Among 15 bismuth-doped crystals, which one has a change in volume per atom of 1.4 %, to within 0.2 %? Candidates are calculated one after the other with MACE-MPA-0 in MACE.

Earlier calculations provide the distance to the site's neighbours for every candidate, as summarised in the following table.

```
candidate,crystal structure,defect,mean distance to neighbours (Å)
ZrGeO4,I4_1/a,"Bi-doped, cell of 24 atoms",2.13
CoSi,R3,"Bi-doped, +1.6% biaxial strain in the (111) plane, cell of 32 atoms",2.68
MgZnO2,P3m1,"Bi-doped, cell of 32 atoms",2.27
SiGe2SnO8,Cmm2,"Bi-doped, cell of 24 atoms",2.17
Si5Ge3SnC3,P3m1,"Bi-doped, cell of 36 atoms",2.67
ZnCdSeS,P3m1,"Bi-doped, cell of 32 atoms",2.75
MgCdS2,R3m,"Bi-doped, cell of 28 atoms",2.80
Ir3RuO8,Cmmm,"Bi-doped, cell of 24 atoms",2.20
Sn5C3,P-43m,"Bi-doped, cell of 32 atoms",2.75
Zn3Cd3Se2S4,P3m1,"Bi-doped, cell of 36 atoms",2.82
AlGaCdS4,P2,"Bi-doped, cell of 28 atoms",2.75
Ti3WO8,Cmmm,"Bi-doped, cell of 24 atoms",2.31
Si3Ge2,R-3m,"Bi-doped, cell of 30 atoms",2.68
La2Sb,I4/mmm,"Bi-doped, cell of 30 atoms",3.43
BeCdGe2As4,I-4,"Bi-doped, cell of 40 atoms",2.79
```

Earlier results for bismuth-doped crystals show that those with a larger distance to the site's neighbours mostly have a smaller change in volume per atom. This relation is used to guide the choice of candidates.

1. For Bi-doped BeCdGe2As4, the first crystal considered, the calculation gives 1.0 %.
2. Being below the target, this result points to a crystal with a smaller distance to the site's neighbours. Bi-doped ZnCdSeS, whose distance to the site's neighbours is 2.75 Å, gives 1.3 %.

The calculation for Bi-doped ZnCdSeS yields 1.3 %, which is within the tolerance. This concludes the search after two runs.